I looked for the biaxial strain in the (0001) plane at which Co4Si3Ge (R3) has a density of 7.307 g/cm³, allowing 0.010 g/cm³ either way, and used PET-OMAD-S in UPET 0.3.1 for every run. The settings are limited to 0, +1, +2 and +3 %, so any run has to use one of them.

I began with a run at 0 % and got 7.495 g/cm³. The current value is too high. Stretching a crystal usually lowers its density, so I chose +2 % as the next setting. It gave 7.311 g/cm³. Since this lies within the tolerance, no further runs were needed. The search took two runs in total.